**Searching films with (010) faces for a wanted minimum direct gap**

The goal is a minimum direct gap of 0.68 eV, within 0.10 eV. The candidates are 15 films with (010) faces. We compute them one by one using PBE in GPAW. We start from what earlier calculations give us. That is the mean nearest-neighbour distance of every candidate, listed below.

| candidate | crystal structure | film | mean nearest-neighbour distance (Å) |
|---|---|---|---|
| InCuSeS(010) | Cc | 8.1 Å | 2.364 |
| AlGa2SbAs2(010) | Imm2 | 12.5 Å | 2.520 |
| Al3BP4(010) | Cm | 7.4 Å | 2.156 |
| ZrGeO4(010) | P2_1/m | 7.4 Å | 1.860 |
| Ga2Se3(010) | Cc | 6.0 Å | 2.387 |
| Ge2SiN4(010) | P2_1/m | 7.6 Å | 1.761 |
| Al2AsP(010) | Cm | 7.9 Å | 2.382 |
| Li2ScBiS4(010) | C2/m | 3.8 Å | 2.407 |
| CsRbLu2Se4(010) | C2/m | 6.3 Å | 2.939 |
| ZrHfO4(010) | Pc | 5.3 Å | 2.002 |
| Na2Bi2TeS3(010) | Cm | 6.3 Å | 2.666 |
| NaAlO2(010) | Pna2_1 | 7.1 Å | 1.868 |
| Zn2BeTeS2(010) | Imm2 | 7.8 Å | 2.283 |
| Al3SbAs2(010) | Imm2 | 12.5 Å | 2.509 |
| Al2GaIn2As5(010) | Cm | 6.3 Å | 2.511 |

We can lean on earlier results for films with (010) faces. In those, the minimum direct gap is mostly smaller where the mean nearest-neighbour distance is larger. So we pick candidates with that in mind. The first candidate is Zn2BeTeS2(010). Its minimum direct gap comes out at 1.54 eV. That is too high. So we want a crystal whose mean nearest-neighbour distance is larger. We take AlGa2SbAs2(010), with a mean nearest-neighbour distance of 2.520 Å. It gives 0.73 eV. This is close enough to 0.68 eV. So this crystal is the one we wanted.